Question: which of 10 crystals of space group P3m1 has a phonon-limited resistivity at 300 K of 10.8 μΩ cm, within 1.0 μΩ cm? We calculate the phonon-limited resistivity at 300 K with PBEsol in the unnamed code, one candidate at a time.

For every candidate, the Drude plasma energy is available from earlier calculations. They are listed below.

| candidate | Drude plasma energy (eV) |
|---|---|
| ZrNbCN | 3.64 |
| InAuPd2Sn | 6.07 |
| NbAlPC | 4.27 |
| CuAuPdSn2 | 5.95 |
| InAgAuSn | 7.04 |
| Al3CoRh | 5.15 |
| TaWMoN3 | 5.58 |
| CuAuPd2 | 5.75 |
| Hf2WCN2 | 3.88 |
| AuPdSnSb | 6.45 |

Earlier results for crystals of space group P3m1 show that those with a higher Drude plasma energy mostly have a lower phonon-limited resistivity at 300 K. That guides the choice here.

The first crystal calculated is ZrNbCN. Result: 20.5 μΩ cm. Too high. So next a crystal with a higher Drude plasma energy: NbAlPC, whose Drude plasma energy is 4.27 eV. It gives 24.5 μΩ cm. NbAlPC went the wrong way, against the rule of thumb. The Drude plasma energy does not decide everything. We continue. Since that is too high, we pick a crystal with a higher Drude plasma energy, namely Al3CoRh at 5.15 eV. It gives 19.3 μΩ cm. A linear estimate puts the required Drude plasma energy at about 6.59 eV. Among the remaining crystals AuPdSnSb, at 6.45 eV, is nearest. Its result is 14.7 μΩ cm. The result is above the target, so we move to a higher Drude plasma energy. InAgAuSn has 7.04 eV and gives 10.9 μΩ cm. So this is the crystal we were looking for.